## Tuning the ionisation energy of SiGe (wurtzite) through the thickness of a hydrogen-capped film with (10-10) faces

We want to know the thickness of a hydrogen-capped film with (10-10) faces for which the ionisation energy of SiGe (wurtzite) comes to 4.27 eV within 0.01 eV. Calculations with PBEsol, carried out in GPAW 26.7.0, will tell us. You are limited to the settings 6.8, 10.1, 13.5 and 16.9 Å, and no runs can be made at values in between.

A first run at 10.1 Å gives a value of 4.38 eV.

Because the result is too high and a single run says nothing about the direction, we add a run at 6.8 Å. The result is 4.53 eV.

That moved us away from the target, so the next run is on the other side, at 13.5 Å. It gives 4.31 eV.

The direction was right, the distance too small. Going on to 16.9 Å, we get 4.26 eV.

Since the value now falls within the tolerance, no further runs are needed, and the search finishes after four runs.

Taken together, the calculations above make up the following list of runs, given in chronological order.

| thickness (Å) | ionisation energy (eV) |
|---|---|
| 10.1 | 4.38 |
| 6.8 | 4.53 |
| 13.5 | 4.31 |
| 16.9 | 4.26 |